# Which biaxial strain in the (001) plane gives AlB2PN2 (Cm) the strain normal to the plane we want?

For AlB2PN2 (Cm), which biaxial strain in the (001) plane gives a strain normal to the plane of -0.421 %, within 0.040 %? I find out by running r2SCAN+D3(BJ) calculations in VASP. Runs are available at -1, -0.5, +0.5 and +1 % and at no other setting.

I begin with +0.5 %, which yields -0.203 %. The current result is too high. I use the fact that a crystal that is stretched in a plane usually gets thinner across it to choose the side, and run +1 %. The result is -0.415 %. This meets the target of -0.421 % within the tolerance, and the search stops.